**Search for the strain along [001] under uniaxial stress that gives Sc2GaIn3N6 (P4mm) a target mean nearest-neighbour distance**

Target: a mean nearest-neighbour distance of 2.1794 Å for Sc2GaIn3N6 (P4mm), within 0.0020 Å, reached by adjusting the strain along [001] under uniaxial stress. Each run is a PET-OMAD-S calculation in UPET 0.3.1. Calculations are possible at -2.4, -1.2, 0, +1.2 and +2.4 % and at no other setting.

First, +2.4 % is tried, giving 2.1948 Å. So far the result is too high. It is known that stretching a crystal usually moves its atoms apart. The next setting was therefore +1.2 %, which gave 2.1940 Å. The last change moved toward the target without reaching it. At -1.2 %, further along, 2.1795 Å is obtained. The target is reached within the tolerance, and the search is stopped.

The table below lists the runs described above, in the sequence in which they were performed.

| strain (%) | mean nearest-neighbour distance (Å) |
|---|---|
| 2.4 | 2.1948 |
| 1.2 | 2.1940 |
| -1.2 | 2.1795 |